Which share of O replaced by N gives YScSi2O7 (C2) a gap between filled and empty levels of 1.32 eV, within 0.01 eV? Calculations with PBE in CP2K 2026.2 will tell us. Just so it's clear where the structures come from, they had been relaxed with PBEsol beforehand, not with the method used for these values. The runs available to us cover 0, 4.76, 7.14 and 14.29 %, and nothing in between.

We start at 7.14 % and get 1.34 eV. Too high, then. With a single point there's no telling which direction helps, so we try 0 % and get 4.73 eV.

We stepped away from the target there. On the other side, at 14.29 %, the result is 1.32 eV. That is within the tolerance, so we stop.